Our goal here: a strain normal to the plane of 0.715 % for Zr4Ti2NbN7 (R-3m), within 0.100 %, by choosing the right biaxial strain in the (0001) plane. All runs are done with MACE-MPA-0 in MACE. Runs can only be done at the following settings: -1, -0.5, +0.5 and +1 %.

We start at +1 % and get −0.996 %. We know that a crystal that is stretched in a plane usually gets thinner across it. With the current value too low, that points towards −0.5 %, and the run there gives 0.518 %. Still short of the target, though moving the right way. At −1 %, further along, the result is 1.048 %. No available setting hits the target. The settings −1 % and −0.5 % are neighbours, and 0.715 % falls between their results without either coming close enough. The best we have is −0.5 %, which gives 0.518 %. Interpolating linearly between them, the target would be reached at about −0.69 %.